Matching a wanted elastic constant C33 within a set of crystals of space group P-3m1

The task is to find, among 11 crystals of space group P-3m1, one whose elastic constant C33 is 402.70 GPa, within 30.00 GPa. Candidates are calculated one after another with MACE-MPA-0 in MACE. Earlier calculations give the following values of mean nearest-neighbour distance for the candidates:

| candidate | mean nearest-neighbour distance (Å) |
|---|---|
| CoNiSn2 | 2.592 |
| FeMoP2 | 2.296 |
| BaSr2Sn3O9 | 2.223 |
| NbMo2N3 | 2.189 |
| Ba3Zr2TiO9 | 2.232 |
| VMo3N4 | 2.146 |
| Sc2O3 | 2.116 |
| LaMg2Ge2 | 2.849 |
| CdCu2GeO4 | 1.907 |
| NiPd | 2.534 |
| Ti8Al2C3N3 | 2.196 |

Earlier results for crystals of space group P-3m1 show that those with a larger mean nearest-neighbour distance mostly have a lower elastic constant C33. We use this to guide the choice.

First up is NiPd, which gives 258.58 GPa. That's too low, so next is a crystal with a smaller mean nearest-neighbour distance: FeMoP2, at 2.296 Å. It gives 410.66 GPa. That matches the target within the tolerance. This crystal is the one we were looking for.